Let me now determine at which biaxial strain in the (001) plane the mean nearest-neighbour distance of ZrHf2CN2 (I4/mmm) equals 2.2410 Å to within 0.0020 Å. I calculate it with PBE, running Quantum ESPRESSO 7.5. My calculations are limited to the following settings: -2.4, -1.6, -0.8 and 0 %.

My first calculation is at 0 %. It gives 2.2811 Å. So far the result is too high, and I know that stretching a crystal usually moves its atoms apart. That points me to −1.6 %. It gives 2.2596 Å.

If the value changed linearly, the target would be reached at about −2.98 %. The closest available setting is −2.4 %. It gives 2.2415 Å. The result lies within the tolerance of the target, so I am done after three runs.